V2WO6 (P4_2/mnm): mean nearest-neighbour distance against biaxial strain in the (001) plane

Question: at which biaxial strain in the (001) plane does the mean nearest-neighbour distance of V2WO6 (P4_2/mnm) reach 1.922 Å, within 0.001 Å? Calculations with PBEsol in the unnamed plane-wave code answer it. Runs are possible only at -2.4, -1.6, -0.8 and 0 %.

The search starts at 0 %, which gives 1.940 Å.
The current result is too high. This points to -0.8 %, because stretching a crystal usually moves its atoms apart, and the run at -0.8 % gives 1.933 Å.
The linear estimate from the last two runs is about -2.06 %, so the next run is at -2.4 %, the nearest setting: 1.912 Å.
From the last two runs, a straight line points to about -1.64 %. Running at the nearest setting, -1.6 %, gives 1.922 Å.
The result is within tolerance, which ends the search after four runs.